# Screening of crystals of four elements by Young's modulus

We search 12 crystals of four elements for a Young's modulus of 223.03 GPa, within 10.00 GPa, calculating one candidate at a time with PET-OMAD-S in UPET. For each candidate, the mean nearest-neighbour distance from earlier calculations is given in the table.

| candidate | structure | mean nearest-neighbour distance (Å) |
|---|---|---|
| Rb2NbBiO6 | Fm-3m | 2.1889 |
| GaIn4As3N8 | P3m1 | 2.0492 |
| AlIn3Sb3N | Pmm2 | 2.5431 |
| TaNbWC3 | I4mm | 2.1773 |
| CaMgSi2O6 | R-3 | 1.8530 |
| HfTi2Mo3N6 | P3m1 | 2.1512 |
| CuGePS | R3m | 2.2142 |
| ZrTiPd2Si4 | Pm | 2.4520 |
| In5AsP2N2 | I-4m2 | 2.3574 |
| Ga4AsPN2 | P-42m | 2.1147 |
| Al2InAs2P | P3m1 | 2.4368 |
| Ga2BSbAs2 | P3m1 | 2.2917 |

Among crystals of four elements, a larger mean nearest-neighbour distance has mostly gone with a lower Young's modulus in earlier results, and the search uses this as a guide. We start with CuGePS, which gives 96.03 GPa. This lies below the target. With its smaller mean nearest-neighbour distance of 2.1147 Å, Ga4AsPN2 is calculated next and gives 166.68 GPa. A straight line through the last two results puts the target at a mean nearest-neighbour distance of about 2.0353 Å. Of the remaining candidates, GaIn4As3N8 comes nearest (2.0492 Å) and gives 71.77 GPa. Contrary to the rule of thumb, GaIn4As3N8 lies further from the target. The mean nearest-neighbour distance alone does not decide the result, and the search goes on. Being below the target, this calls for a smaller mean nearest-neighbour distance. CaMgSi2O6, at 1.8530 Å, gives 218.79 GPa. The crystal matches the target value 223.03 GPa within the tolerance, which ends the search.